Question: which pressure brings the change in volume per atom of SiC (zinc blende) to −3.564 %, within 0.200 %? We use LDA calculations in CP2K to find out. Only the settings 2.5, 5, 7.5 and 10 GPa can be used for the runs.

The first run is at 5 GPa. It gives −2.084 %. Too high. With only one run, the direction is unknown. So we try 2.5 GPa next and get −1.070 %. From the last two runs, a straight line points to about 8.6 GPa. We use 7.5 GPa, the nearest available setting. The result is −3.051 %. The step helped, but not enough. The next run is further on, at 10 GPa. It gives −3.975 %. No setting meets the tolerance. The neighbouring settings 7.5 GPa and 10 GPa give results on either side of −3.564 %. The better of the two is 10 GPa, at −3.975 %. Linear interpolation puts the target near 8.9 GPa.